Which of 10 crystals of space group Pnma has a band gap of 6.9 eV, within 0.2 eV? We calculate the band gap one candidate at a time with PBE+D3(BJ) in CP2K. Earlier calculations give the mean nearest-neighbour distance of each candidate, as the following table lists.

| candidate | mean nearest-neighbour distance (Å) |
|---|---|
| BiSBr | 2.790 |
| H3OF | 1.121 |
| SrInSn | 3.147 |
| Li2HIO | 1.689 |
| SrInPb | 3.208 |
| LiMgAs | 2.601 |
| SrInGe | 2.978 |
| Cs3LiGe4 | 3.018 |
| SrGaIn | 2.996 |
| Ca2Si | 3.004 |

For crystals of space group Pnma, earlier results link a larger mean nearest-neighbour distance mostly to a smaller band gap. We pick candidates with this in mind.

A first calculation for SrInPb yields 0.0 eV.

We need a smaller mean nearest-neighbour distance and take H3OF, with 1.121 Å. It returns 6.8 eV.

The result satisfies the target 6.9 eV, so the search ends here. It takes two runs.